Setting the thickness of a film with (110) faces to match a wanted band gap for MgZnO2 (P4/mmm)

We want to find the thickness of a film with (110) faces at which MgZnO2 (P4/mmm) has a band gap of 1.38 eV, give or take 0.01 eV. The runs use LDA in Quantum ESPRESSO 7.5. The settings available for a run are 6.3, 8.4, 10.5 and 12.6 Å, and nothing in between.

To begin, we calculate at 6.3 Å. The result is 1.28 eV. With the first run at the end of the range already too low, every remaining candidate lies on one side. The workflow picks 10.5 Å and obtains 1.41 eV. With the target bracketed by 6.3 Å and 10.5 Å, we pick 8.4 Å from the range between them and obtain 1.38 eV. That is close enough to 1.38 eV, and the search ends after three runs.